# Screening crystals of three elements for a given transverse speed of sound

Which of these 12 crystals of three elements has a transverse speed of sound of 2.195 km/s, within 0.060 km/s? We calculate the transverse speed of sound with PBEsol in SIESTA 5.4.2, one candidate at a time. From earlier calculations we already know the volume per atom of every candidate. These values are collected in the following table.

\begin{tabular}{lrr}
\hline
candidate & structure & volume per atom (Å³) \\
\hline
LiCuSi & P-62m & 13.69 \\
CaMg2Bi2 & P-3m1 & 29.82 \\
Mg3AsP & Cmme & 23.01 \\
Cd4SeS3 & P3m1 & 25.75 \\
Cs2SnF6 & Fm-3m & 20.16 \\
AlInAs2 & P-4m2 & 25.66 \\
KNbS3 & Amm2 & 23.22 \\
TiPtSi & half-Heusler & 16.72 \\
K4PbP2 & R-3m & 36.96 \\
Mg3Cd5Si4 & P-43m & 21.26 \\
Li3NbO4 & I-42m & 11.49 \\
LuAuSn & half-Heusler & 23.54 \\
\hline
\end{tabular}

We can use what is known about crystals of three elements. In earlier results, those with a larger volume per atom mostly had a lower transverse speed of sound, and we choose the next candidate accordingly.

We begin with Li3NbO4, which gives 3.055 km/s.

That is too high, so we turn to a crystal with a larger volume per atom: Cs2SnF6, with 20.16 Å³. It gives 1.325 km/s.

Drawing a straight line through the two latest results, we expect the target at a volume per atom of about 15.80 Å³. We take TiPtSi, at 16.72 Å³, and obtain 2.851 km/s.

After three runs, the search ends without a match. The results so far, together with the rule that guided the search, place the wanted crystal at a volume per atom between 16.72 Å³ and 20.16 Å³, but none of the untried candidates falls in that range. The closest result was that of TiPtSi, at 2.851 km/s.